Screening crystals of space group I-4m2 for a target minimum optical phonon frequency

The task is to find, among 14 crystals of space group I-4m2, one with a minimum optical phonon frequency of 213.37 cm⁻¹, within 7.00 cm⁻¹. Candidates are calculated one after another with PBEsol in VASP.

We already have the mean atomic mass for each crystal, as follows.

```json
[
  {"candidate": "Be2CdS3", "mean atomic mass (u)": 37.8},
  {"candidate": "InB2PN2", "mean atomic mass (u)": 32.6},
  {"candidate": "Ga2CuAsS2", "mean atomic mass (u)": 57.0},
  {"candidate": "MgScS2I", "mean atomic mass (u)": 52.1},
  {"candidate": "LuNbSi2O8", "mean atomic mass (u)": 37.7},
  {"candidate": "Hf2TiTaN4", "mean atomic mass (u)": 80.2},
  {"candidate": "KMnAuS2", "mean atomic mass (u)": 71.0},
  {"candidate": "TiSnO4", "mean atomic mass (u)": 38.4},
  {"candidate": "ZrGeO4", "mean atomic mass (u)": 38.0},
  {"candidate": "Al2GaN3", "mean atomic mass (u)": 27.6},
  {"candidate": "GaIn2Bi2P", "mean atomic mass (u)": 124.7},
  {"candidate": "B3AsN2", "mean atomic mass (u)": 22.6},
  {"candidate": "Cd2HgSeS2", "mean atomic mass (u)": 94.8},
  {"candidate": "Ga2InSb2As", "mean atomic mass (u)": 95.5}
]
```

Among crystals of space group I-4m2, a higher mean atomic mass has mostly gone with a lower minimum optical phonon frequency in earlier results. This guides which candidate to try next.

We start with InB2PN2, which gives 158.00 cm⁻¹. The result is too low. Going to a lower mean atomic mass leads us to B3AsN2 (mean atomic mass 22.6 u), with a result of 255.57 cm⁻¹. From a straight line through the two most recent results, the target corresponds to a mean atomic mass of about 26.9 u. The closest remaining crystal is Al2GaN3 (27.6 u), with a result of 210.60 cm⁻¹. This matches the target of 213.37 cm⁻¹ within the tolerance, so this crystal is the one we were looking for, found after three runs.